### Finding the biaxial strain in its plane at which Bi2S3 (single layer) has a desired band gap

The aim was to find the biaxial strain in its plane at which Bi2S3 (single layer) attained a band gap of 1.903 eV within 0.004 eV. Calculations were performed with r2SCAN in the unnamed code. Only the settings -2, -1, 0, +1 and +2 % were available for the calculations.

At 0 %, the initial run resulted in 1.841 eV. The first value was too low. To find the direction of change, a run at +1 % was added, yielding 1.759 eV.

A linear estimate based on the last two runs gave about -0.8 %, and the next calculation was made at the nearest setting, -1 %. It gave 1.904 eV. With this value within the tolerance, the search ended.